At which strain along [001] under uniaxial stress does the volume per atom of CsKHCl (P4mm) reach 33.111 Å³, within 0.040 Å³? We answer this with PBEsol calculations in VASP 6.6.1. Runs are possible only at -1.2, 0, +1.2 and +2.4 %.

The first run, at 0 %, gives 32.882 Å³. The current result is too low. It is known that stretching a crystal usually gives it more volume. This points to +2.4 %, which gives 33.369 Å³. Drawing a straight line through the last two results gives about +1.1 %. At +1.2 %, the nearest setting, the result is 33.127 Å³. The result meets the target of 33.111 Å³ within the tolerance. The search ends after three runs.